We want to find the biaxial strain in the (001) plane at which the minimum direct gap of BiBrO (P4/nmm) reaches 3.166 eV, within 0.010 eV. To answer this, we run HSE06@PBE calculations in GPAW. All structures had first been relaxed with PBE+D3(BJ), and the calculations were then done on those structures. The settings open to us are limited to 0, +0.8, +1.6 and +2.4 %, so only these can be considered.

We start with 0 % and obtain 3.269 eV. Too high at the first, end-of-range setting. That leaves settings on one side only. The next, +1.6 %, gives 3.069 eV. A straight line through the last two runs reaches the target at about +0.82 %. The nearest setting available is +0.8 %, which gives 3.165 eV. With this, the target of 3.166 eV is met within the tolerance, and we stop.